Calculations with PET-MAD-S 1.6 in UPET determine the maximum zone-centre phonon frequency without LO shift of 10 crystals that contain zirconium, one at a time, until one comes to 799.64 cm⁻¹, within 10.00 cm⁻¹. Below is the mean nearest-neighbour distance of each candidate, taken from earlier calculations.

```
candidate          mean nearest-neighbour distance (Å)
ZrMoSiC (R3m)                                    2.301
ZrTiO4 (P2/c)                                    1.952
MgZrN2 (Ima2)                                    2.032
ZrTi2TaSi8 (Amm2)                                2.506
ZrHfTi2N4 (R-3m)                                 2.183
ZrTaC2 (P4/mmm)                                  2.287
ZrH (P4_2/mmc)                                   2.048
ZrTa3Si4 (Pm)                                    2.498
Zr2Ti2CN3 (R-3m)                                 2.207
ZrHfNb2N4 (P-6m2)                                2.231
```

Among crystals that contain zirconium, a larger mean nearest-neighbour distance has mostly gone with a lower maximum zone-centre phonon frequency without LO shift in earlier results. The search uses this to pick the next candidate.

ZrHfNb2N4 comes first and gives a maximum zone-centre phonon frequency without LO shift of 664.62 cm⁻¹. Since the value is below the target, ZrHfTi2N4 is chosen for its smaller mean nearest-neighbour distance of 2.183 Å. Its result is 555.30 cm⁻¹. Against expectation, ZrHfTi2N4 gives a value further from the target. The mean nearest-neighbour distance is not the whole story, and further candidates follow. With the value too low, the next candidate is MgZrN2, with a smaller mean nearest-neighbour distance (2.032 Å). It yields 793.19 cm⁻¹. The search ends with MgZrN2: its value of 793.19 cm⁻¹ meets the target after three runs.